A wanted minimum direct gap among crystals of space group Imm2: search notes

I go through 8 crystals of space group Imm2 one by one, calculating the minimum direct gap with LDA in FLEUR MaX-R8.1, until one is within 0.02 eV of 0.92 eV. Structure relaxation was done earlier, with PBEsol. Known mean atomic mass of each candidate:

```
candidate,mean atomic mass (u)
B3P2N,18.06
Si2Ge3Sn,65.46
Zn3TeSeS,72.46
Al2BP3,26.28
Al3Sb2As,66.56
MgZn2O3,33.84
Si5Ge,35.51
Cd3TeSeS,95.98
```

Earlier results for crystals of space group Imm2 show that those with a higher mean atomic mass mostly have a smaller minimum direct gap. I use this to choose the next candidate.

1. Run 1 is Si2Ge3Sn, giving 0.44 eV.
2. That is below the target. I move to a lower mean atomic mass and take Al2BP3 (26.28 u), which gives 0.98 eV.
3. Linear estimate: a mean atomic mass of about 30.63 u. Among the remaining crystals MgZn2O3 comes closest at 33.84 u. It gives 1.44 eV.
4. Against the rule of thumb, MgZn2O3 takes me further from the target. The mean atomic mass alone does not decide it, and I go on. Since the value is too high, I pick Si5Ge, whose mean atomic mass is higher at 35.51 u. Result: 0.93 eV.

Done. Si5Ge reaches 0.93 eV, close enough to 0.92 eV, after four runs.